LDA calculations in PySCF 2.15.1 are used to find, among 9 crystals that contain tellurium, one with a minimum direct gap of 1.4 eV. A result within 0.1 eV counts as a match. Candidates are calculated one by one. Structures were relaxed beforehand with r2SCAN.

Known values of mean atomic mass for the candidates:

```
candidate         mean atomic mass (u)
Ca2TeSe (P-6m2)                  71.68
Ge2Sn2Te3Se (Cm)                105.56
LaCuTeO (P4/nmm)                 86.51
K3TeF (Pm-3m)                    52.78
GeTe (rock salt)                100.11
Mg2TeSe (P3m1)                   63.80
Ge2TeSe (Cm)                     87.96
CdPbTe2 (P3m1)                  143.70
Ge5Te3Se2 (R-3m)                 90.39
```

Among crystals that contain tellurium, those with a higher mean atomic mass mostly have a smaller minimum direct gap. The search uses this as a guide.

First candidate: CdPbTe2, with a minimum direct gap of 1.2 eV. The result is below the target. The next candidate should have a lower mean atomic mass. Ge2Sn2Te3Se, at 105.56 u, gives 0.4 eV. The result for Ge2Sn2Te3Se moved away from the target, against the rule of thumb. The mean atomic mass is not all that counts. Since the value is too low, the search moves to a lower mean atomic mass. Mg2TeSe, with 63.80 u, gives 1.5 eV. This crystal is the one sought. The search ends.